This section searches 12 crystals of three elements for a Debye temperature of 463.5 K, within 20.0 K. Each candidate is calculated in turn with PET-OMAD-S in UPET.

The volume per atom of each candidate is known from earlier calculations. The table lists these values.

```
candidate,structure,volume per atom (Å³)
Hf3AlC,Cmcm,17.0
Si3Ge3N8,R-3m,9.1
ZnCd3S4,P-43m,23.2
Ti4Al3In,Cmmm,16.4
NaAlS2,I-42d,22.3
Al2AsP,P4/mmm,17.0
ScTi3Ru4,Im-3m,14.5
Lu2YB6,R-3m,11.2
MgCd2Se3,P3m1,27.5
TaCu3Te4,P-43m,25.2
Cs3TaO8,I-42m,18.4
La3PbS4,Pm-3m,24.9
```

Among crystals of three elements, a larger volume per atom mostly goes with a lower Debye temperature. The search uses this to pick candidates.

A first calculation for TaCu3Te4 yields a Debye temperature of 181.3 K. This result is too low. A crystal with a smaller volume per atom is therefore next. This is Cs3TaO8, with a volume per atom of 18.4 Å³. It gives 182.5 K. Too low a value calls for a smaller volume per atom. The next candidate is Lu2YB6, at 11.2 Å³. The result is 627.4 K. The straight line through the last two results points to a volume per atom of about 13.9 Å³. The next candidate is ScTi3Ru4, at 14.5 Å³. Its value is 444.0 K. This value is close enough to the target. No further crystal is checked.